Strain along [0001] under uniaxial stress as a control on the volume per atom of BaTiNi2Sb2 (R3m)

We ask at which strain along [0001] under uniaxial stress the volume per atom of BaTiNi2Sb2 (R3m) reaches 23.28 Å³, within 0.02 Å³, and answer this with MACE-MPA-0 calculations in MACE 0.3.16. It should be kept in mind that the calculations were restricted to -2, -1, 0, +1 and +2 %.

Starting at 0 %, the result is 23.04 Å³. The current value is too low, and the physics offers a clear guide here: stretching a crystal usually gives it more volume. Following this, the search turns to +2 %, where the value is 23.29 Å³. That result is close enough to the target, so no further runs are needed. In total the search took two runs. Between the calculated points, exactly 23.28 Å³ corresponds to roughly +1.92 %.